# Search over biaxial strain in the (001) plane for a target strain normal to the plane of W3MoO12 (P4/mmm)

The aim is a strain normal to the plane of −0.07 % for W3MoO12 (P4/mmm), within 0.01 %, and the biaxial strain in the (001) plane needed for it is determined by calculation (PBEsol, Quantum ESPRESSO). Only the settings -1, -0.5, +0.5 and +1 % are available for the runs.

A first run was made at −0.5 %, giving 0.07 %. With the value so far being too high, the search is moved towards +0.5 %, because a crystal that is stretched in a plane usually gets thinner across it. This run gives −0.07 %. The tolerance is met, so the search is ended here.